**Exercise: setting the band gap of MoS2 (R3m) by changing the number of layers**

Here the task is to tune the number of layers until the band gap of MoS2 (R3m) is 0.961 eV, within 0.040 eV. The runs are done with PBE+D3(BJ) in GPAW 26.7.0. Keep in mind that runs exist for 1, 2, 3 and 4 layers only.

Starting at 1 layer, we obtain 1.766 eV. Our first run sat at the end of the range of settings, and its value came out too high. Only settings on one side remain, so we try 3 layers next, which gives 0.973 eV. With 0.973 eV at 3 layers, the target of 0.961 eV is met after two runs.